Finding a target ionisation energy among films that contain selenium

Among 10 films that contain selenium, we looked for one with an ionisation energy of 4.534 eV, within 0.030 eV. The ionisation energy was calculated with PBE in VASP 6.6.1, candidate by candidate. Earlier work had computed the mean nearest-neighbour distance for all candidates. The values follow.

| candidate | crystal structure | film | mean nearest-neighbour distance (Å) |
|---|---|---|---|
| Sb2Te2Se(010) | Cm | 8.4 Å | 2.7321 |
| Cd2SeS(100) | Pmn2_1 | 8.6 Å | 2.5467 |
| Sb4Te3Se3(010) | C2/m | 8.3 Å | 2.6901 |
| Sn2TeSe(11-20) | R-3m | 4.4 Å | 2.8321 |
| Pb3TeSe2(010) | C2/m | 13.4 Å | 2.9498 |
| Sc2GeTe2Se2(100) | Imm2 | 8.6 Å | 2.6819 |
| Pb5SeS4(100) | C2/m | 18.5 Å | 2.8532 |
| Pd3Pt3Se2S4(100) | – | 9 Å, Se at the surface | 2.3241 |
| PbSe(001) | rock salt | 15.5 Å | 2.9785 |
| Cd3Te2Se(11-20) | P3m1 | 9.2 Å | 2.7297 |

Earlier results for films that contain selenium showed a pattern. Those with a larger mean nearest-neighbour distance mostly had a lower ionisation energy. This guided the choice.

Cd2SeS(100) was calculated first. The ionisation energy was 5.872 eV.

Above the target. A crystal with a larger mean nearest-neighbour distance was needed. We took PbSe(001) (2.9785 Å), which gave 4.541 eV.

That result lay within the tolerance. This was the crystal looked for, found after two runs.